## Searching among crystals with the fcc structure for a given bulk modulus

This search looked for a crystal among 11 crystals with the fcc structure with a bulk modulus of 89.2 GPa, within 10.0 GPa. The bulk modulus was computed one candidate at a time, with MEAM in LAMMPS 22 Jul 2025.

Earlier calculations had given the mean nearest-neighbour distance for each candidate, as shown in the following table.

```json
[
  {"candidate": "Pd", "mean nearest-neighbour distance (Å)": 2.7500},
  {"candidate": "Co", "mean nearest-neighbour distance (Å)": 2.5007},
  {"candidate": "Mg", "mean nearest-neighbour distance (Å)": 3.2012},
  {"candidate": "Cu", "mean nearest-neighbour distance (Å)": 2.5550},
  {"candidate": "Zr", "mean nearest-neighbour distance (Å)": 3.2052},
  {"candidate": "Ir", "mean nearest-neighbour distance (Å)": 2.7153},
  {"candidate": "Pt", "mean nearest-neighbour distance (Å)": 2.7700},
  {"candidate": "Li", "mean nearest-neighbour distance (Å)": 3.1092},
  {"candidate": "Al", "mean nearest-neighbour distance (Å)": 2.8600},
  {"candidate": "Ti", "mean nearest-neighbour distance (Å)": 2.9225},
  {"candidate": "Ni", "mean nearest-neighbour distance (Å)": 2.4900}
]
```

Earlier results showed a trend for crystals with the fcc structure: those with a larger mean nearest-neighbour distance mostly had a lower bulk modulus. This guided which candidate was tried.

1. The search began with Cu. Its bulk modulus came out as 142.3 GPa.
2. Because the result was too high, the search turned to a larger mean nearest-neighbour distance. Ir, with a mean nearest-neighbour distance of 2.7153 Å, gave 371.8 GPa.
3. For Ir, the result went the wrong way, against the rule of thumb. The mean nearest-neighbour distance was therefore not the whole story, and the search continued. To bring the value down, a candidate with a larger mean nearest-neighbour distance was needed. The choice was Zr, at 3.2052 Å, and its result was 95.7 GPa.

This crystal was therefore the one sought, found after three runs.